# Screening crystals of three elements for a target density

We want to find, among 13 crystals of three elements, one whose density is 4.8 g/cm³ to within 0.4 g/cm³. Each candidate is calculated in turn with TM in VASP.

Each candidate's mean atomic mass is known in advance, as shown in the following table.

| candidate | structure | mean atomic mass (u) |
|---|---|---|
| In3P2N | I-4m2 | 70.1 |
| LuSiO | R-3m | 73.0 |
| MgScGa | half-Heusler | 46.3 |
| ScAl5N6 | P3m1 | 22.0 |
| Ba2SrO3 | Cmcm | 68.4 |
| MgWSe4 | P2/c | 87.3 |
| NbPtMo2 | P4/mmm | 120.0 |
| Al2SbAs | P4/mmm | 62.7 |
| MgSiAs2 | I-42d | 50.6 |
| Pb4TeSe3 | Cmmm | 149.2 |
| NbCo2Pt | Heusler | 101.5 |
| Hf4CN | Cmmm | 123.3 |
| Fe2NiSn | F-43m | 72.3 |

To pick candidates, we rely on what earlier results for crystals of three elements show: those with a higher mean atomic mass mostly also have a higher density.

A first calculation for MgSiAs2 gives a density of 3.6 g/cm³.

Below target. A candidate with a higher mean atomic mass is taken: Al2SbAs, mean atomic mass = 62.7 u, giving 5.1 g/cm³.

This is the crystal we were looking for, so the search ends here, after two runs.